The target is a Debye temperature of 176 K, within 20 K, among 9 crystals that contain hafnium. Each candidate is calculated in turn with rev-vdW-DF2, using CP2K. The table lists the volume per atom for each candidate, known from earlier calculations.

\begin{tabular}{lrr}
\hline
candidate & structure & volume per atom (Å³) \\
\hline
HfSnTe2S2 & Imma & 28.12 \\
SrHfN2 & R-3m & 14.28 \\
HfOs & CsCl type & 16.89 \\
HfTiN2 & P4/mmm & 10.63 \\
SrHfO3 & cubic perovskite & 13.88 \\
HfTaGe2 & P4/mmm & 19.04 \\
HfSe2 & Pa-3 & 23.88 \\
HfNbC2 & P4/mmm & 11.80 \\
HfRu & CsCl type & 16.86 \\
\hline
\end{tabular}

Earlier results for crystals that contain hafnium show that those with a larger volume per atom mostly have a lower Debye temperature. This guides the choice among the candidates. Starting with HfRu gives 352 K. Too high a value calls for a larger volume per atom. The candidate HfSe2, with 23.88 Å³, is calculated next and gives 242 K. A straight line through the last two results puts the target at a volume per atom of about 28.09 Å³. Of the remaining candidates, HfSnTe2S2 comes nearest (28.12 Å³) and gives 185 K. That value meets the target of 176 K, so this crystal is the one looked for.